**Protocol: the share of Li replaced by K needed for a target mean nearest-neighbour distance of Li2S (antifluorite)**

At which share of Li replaced by K does the mean nearest-neighbour distance of Li2S (antifluorite) come to 2.420 Å, within 0.040 Å? I settle this with PBEsol calculations in Quantum ESPRESSO. I can run the calculations only at the following settings: 0, 37.5, 50, 87.5 and 100 %.

I begin with a run at 100 % and obtain 3.165 Å. Because the starting setting was already at the edge of the range and its result was too high, the search can only move in one direction. I take 50 % and obtain 2.910 Å. The last change was correct in direction but insufficient. The run at 0 % gives 2.448 Å. With this the target is met, and I close the search after three runs.

The table below lists all runs described above, in the order in which I made them.

```
share replaced (%)  mean nearest-neighbour distance (Å)
100                                               3.165
50                                                2.910
0                                                 2.448
```